### Searching crystals that contain antimony for a target Young's modulus

Which of 12 crystals that contain antimony reaches a Young's modulus of 85 GPa, within 3 GPa? We answer by computing candidates in turn with PBEsol in Quantum ESPRESSO 7.5. Earlier calculations give the volume per atom of each candidate, as listed below.

| candidate | structure | volume per atom (Å³) |
|---|---|---|
| AuSb2 | Pa-3 | 24.782 |
| Al2InSb2As | I-4m2 | 28.519 |
| Ga4SbAs2P | P-42m | 23.388 |
| Ba2SbF | P4/mmm | 33.626 |
| Ga2BSbAs2 | I-4m2 | 21.077 |
| Li2PtSb | F-43m | 15.428 |
| Ba2SbCl | R-3m | 38.226 |
| AlIn2Sb3 | P3m1 | 32.596 |
| BaAuSb | P6_3/mmc | 30.121 |
| NaSbF6 | Fm-3m | 18.703 |
| Sc2SbAs | P4/mmm | 22.207 |
| BaMg2SbAs | C2/m | 28.985 |

Among crystals that contain antimony, those with a larger volume per atom mostly have a lower Young's modulus, according to earlier results. The search uses this trend. Our first candidate, Al2InSb2As, yields 71 GPa. This falls short of the target. The next candidate has a smaller volume per atom. We choose AuSb2, with 24.782 Å³, which yields 77 GPa. A straight line through the last two results puts the target at a volume per atom of about 19.799 Å³. Among the remaining candidates, NaSbF6 comes nearest, at 18.703 Å³. It gives 23 GPa. Against the rule of thumb, NaSbF6 increases the distance to the target. The volume per atom is thus not all that counts. Since the value is below the target, we try Li2PtSb, with a smaller volume per atom of 15.428 Å³. This gives 87 GPa. The target, 85 GPa, is thus met by this crystal. In total the search took four runs.